Here's the question: at which pressure does the density of SnAs (rock salt) reach 6.91 g/cm³, to within 0.02 g/cm³? We answer it with PET-OMAD-S calculations in UPET. Our options for the calculation are 0, 1, 2, 3 and 4 GPa. Any answer has to be one of these.

We start at 4 GPa and get 7.27 g/cm³. So far the result is too high. We know that pressure raises the density. That points us to 3 GPa, which comes out at 7.19 g/cm³. A straight line through the last two runs hits the target at about −0.5 GPa. The nearest available setting is 0 GPa, and there we get 6.91 g/cm³. So we are within the tolerance of the target and can stop here.